We sought, among 14 crystals of three elements, a crystal with a maximum zone-centre phonon frequency without LO shift of 319 cm⁻¹ to within 30 cm⁻¹. Candidates were calculated one after another with r2SCAN using VASP. The candidates and their previously known mean atomic mass are as follows.

```json
[
  {"candidate": "Cd2SeS", "structure": "R3m", "mean atomic mass (u)": 84.0},
  {"candidate": "SrZrN2", "structure": "R-3m", "mean atomic mass (u)": 51.7},
  {"candidate": "ZrCrN2", "structure": "P4/mmm", "mean atomic mass (u)": 42.8},
  {"candidate": "CePdSn", "structure": "half-Heusler", "mean atomic mass (u)": 121.8},
  {"candidate": "HfGeO4", "structure": "P-42_1m", "mean atomic mass (u)": 52.5},
  {"candidate": "Si7GeC8", "structure": "F-43m", "mean atomic mass (u)": 22.8},
  {"candidate": "MgCdTe2", "structure": "P3m1", "mean atomic mass (u)": 98.0},
  {"candidate": "In4AsP3", "structure": "P-4m2", "mean atomic mass (u)": 78.4},
  {"candidate": "Ga3Sb2P", "structure": "I-4m2", "mean atomic mass (u)": 80.6},
  {"candidate": "RbIn3Se2", "structure": "P6/mmm", "mean atomic mass (u)": 98.0},
  {"candidate": "ZrPtGe", "structure": "half-Heusler", "mean atomic mass (u)": 119.6},
  {"candidate": "MgNi3C", "structure": "Pm-3m", "mean atomic mass (u)": 42.5},
  {"candidate": "AlInO3", "structure": "R3c", "mean atomic mass (u)": 38.0},
  {"candidate": "VGe2B", "structure": "P3m1", "mean atomic mass (u)": 51.8}
]
```

Among crystals of three elements, a higher mean atomic mass has mostly been found together with a lower maximum zone-centre phonon frequency without LO shift in earlier results, and the selection of candidates was guided accordingly.

1. The first candidate, VGe2B, gives a maximum zone-centre phonon frequency without LO shift of 515 cm⁻¹.
2. Since the result is too high, In4AsP3, whose mean atomic mass is higher at 78.4 u, was calculated next, giving 327 cm⁻¹.

With the tolerance met, this crystal is identified as the one sought.